### Finding a crystal with a chosen electron affinity among films that contain lithium

We look for a crystal among 8 films that contain lithium whose electron affinity is 2.08 eV, to within 0.10 eV. Each candidate is calculated in turn with LDA, using SIESTA.

The table below gives the mean nearest-neighbour distance of the candidates, as obtained in earlier calculations.

```
candidate,crystal structure,film,mean nearest-neighbour distance (Å)
Li2TiF6(001),P4_2/mnm,17.8 Å,1.87
LiGaO2(010),Pna2_1,9.6 Å,1.83
Na3Li2Cl5(001),–,"14 Å, Li at the surface",2.57
LiBiO3(11-20),R-3c,10.8 Å,1.95
RbLiO(11-20),P6_3/mmc,5.1 Å,2.10
Li3Ag2F5(001),–,"10 Å, Ag at the surface",2.01
Li2S(11-20),P6_3/mmc,9.7 Å,2.29
Na2LiBi(10-10),–,"9 Å, Li at the surface",2.85
```

In earlier results for films that contain lithium, crystals with a larger mean nearest-neighbour distance were mostly found to have a smaller electron affinity. This is taken into account when selecting the next candidate.

A first calculation, for Li3Ag2F5(001), yields 4.79 eV. That is above the target, so we choose Na3Li2Cl5(001), whose mean nearest-neighbour distance of 2.57 Å is larger. It gives 2.14 eV. This crystal is the one sought, and the search ends with two runs in total.